Target: a mean nearest-neighbour distance of 2.663 Å for ZrHf4Se10 (P-3m1), within 0.001 Å. Setting varied: biaxial strain in the (0001) plane. Method: MACE-MPA-0+D3(BJ) in MACE. Values are available at -1.2, 0, +1.2 and +2.4 %. Other settings have no entries.

The search begins at 0 %, with a result of 2.672 Å.

So far the result is too high. We know that stretching a crystal usually moves its atoms apart. This points to -1.2 %, which gives 2.663 Å. This is close enough to 2.663 Å. The search is complete.